Which of 10 crystals that contain zirconium has a formation energy of −2.5845 eV/atom within 0.1000 eV/atom? To answer this, the formation energy was calculated candidate by candidate using PBEsol in Quantum ESPRESSO. The table below lists the volume per atom of each candidate as known from earlier calculations.

| candidate | volume per atom (Å³) |
|---|---|
| Zr2HfGeO8 (P-4m2) | 10.8 |
| Zr4HfN5 (Immm) | 11.7 |
| Sr2ZrRuO6 (I4/m) | 12.8 |
| Zr2P (P-62m) | 18.1 |
| ZrTiTa4Si12 (P2) | 14.5 |
| ZrHfTi2O8 (Pmm2) | 10.3 |
| ZrSi2O6 (C2) | 15.5 |
| Zr4Nb2C3N3 (P-3m1) | 11.7 |
| ZrCd2 (I4/mmm) | 20.4 |
| SrZrAl2O6 (P4/mmm) | 9.9 |

For crystals that contain zirconium, earlier results indicate that the formation energy tends to be higher when the volume per atom is larger. This was used to select the next candidate.

The calculation for Zr2P, taken first, yields −1.1435 eV/atom. The result is too high. The next candidate, Sr2ZrRuO6, has a smaller volume per atom (12.8 Å³) and gives −2.6416 eV/atom. This crystal is the one sought, and the search ends after two runs.